**Finding the pressure that gives TiCo6Mo (P-6m2) a set mean nearest-neighbour distance**

Target: a mean nearest-neighbour distance of 2.4725 Å for TiCo6Mo (P-6m2), within 0.0030 Å. Calculations with PET-OMat-S in UPET search over pressure. Available settings for runs: 0, 4, 8 and 16 GPa, and none in between.

At 0 GPa, the result is 2.4884 Å.

The current value is too high. As pressure usually brings the atoms closer together, the search steps to 4 GPa and obtains 2.4724 Å.

The result lies within tolerance, and the search is complete after two runs.